# In-plane stress of GaIn4Sb2P3 (R3m) as a function of biaxial strain in the (0001) plane

The aim is to find the biaxial strain in the (0001) plane for which GaIn4Sb2P3 (R3m) has an in-plane stress of 0.6 GPa, to within 0.2 GPa. Calculations with PET-MAD-S 1.6, carried out in UPET 0.3.1, serve this purpose. Results can be obtained at -1.5, -0.75, +0.75 and +1.5 %, and at no other settings.

The search begins at -1.5 %, where the result is -1.6 GPa. It is known that more stretching needs more tensile stress. As the value at this stage is too low, the search proceeds to +0.75 %, which gives 0.7 GPa. This agrees with the target within the tolerance, so no further calculation is required.